This memo tracks a search: for CdSnO3 (C2/m), what biaxial strain in the (001) plane brings the volume per atom to 14.00 Å³ within 0.04 Å³? Each run uses PBE in VASP. For this study, runs are limited to -3, -2, -1 and 0 %, with nothing in between.

At 0 %, the first result is 14.09 Å³. So far the result is too high. We know that stretching a crystal usually gives it more volume, so that points to -2 % as the next setting. It gives 13.69 Å³. Between -2 % and 0 % is where the target must be, so -1 % is next. That run gives 13.89 Å³. No setting hits the target. The target of 14.00 Å³ falls between the results for -1 % and 0 %, but neither lands within the tolerance. The closest is 0 %, at 14.09 Å³. A straight line between the two puts the target at roughly -0.5 %.